## Finding the right biaxial strain in the (110) plane for a chosen minimum direct gap in GeO2 (Fd-3m)

Our target is a minimum direct gap of 2.540 eV for GeO2 (Fd-3m), within 0.020 eV, and the setting to vary is the biaxial strain in the (110) plane. Each run is a PBEsol calculation in VASP. The calculations can only be run at a fixed set of settings, however: -2, -1, 0, +1 and +2 %.

A first calculation at 0 % comes out at 2.451 eV.
The value falls short of the target. With only one point, the direction is not yet clear, so we try +2 % next, which yields 2.041 eV.
The step took us in the wrong direction. Going the other way, to -1 %, yields 2.537 eV.
That lies within the tolerance, and no further runs are needed.